# BaSrHfTiO6 (I-4): finding the biaxial strain in the (110) plane that gives a chosen in-plane stress

Which biaxial strain in the (110) plane brings the in-plane stress of BaSrHfTiO6 (I-4) to 5.5 GPa, within 0.7 GPa? Calculations with PET-MAD-S 1.6, carried out in UPET, settle this. The settings open to calculation are -2, -1, +1 and +2 %.

At −1 %, the calculation yields −3.9 GPa. The value so far is too low. It is known that more stretching needs more tensile stress. The next setting is therefore +2 %, on the side this points to. It gives 5.8 GPa. With this result the target is met within the tolerance. In total the search took two runs.